Target: a minimum direct gap of 0.94 eV for GaAlSb2 (P-4m2), within 0.02 eV. I vary the pressure and calculate with GLLB-SC, using GPAW. The geometries come from an earlier PBE relaxation. Only 0, 1, 2 and 4 GPa can be computed, so I stay with those.

I begin with 0 GPa and get 0.79 eV. I started at one end of the available settings and the value was too low. Every remaining setting lies on one side. With 2 GPa the value is 0.97 eV. The results at 0 GPa and 2 GPa bracket the target. At 1 GPa, between them, I get 0.89 eV. There is no setting to report. The target sits between the results for the adjacent settings 1 GPa and 2 GPa, and neither is close enough. Of the two, 2 GPa is closer (0.97 eV). On a straight line between them, 0.94 eV corresponds to about 1.6 GPa.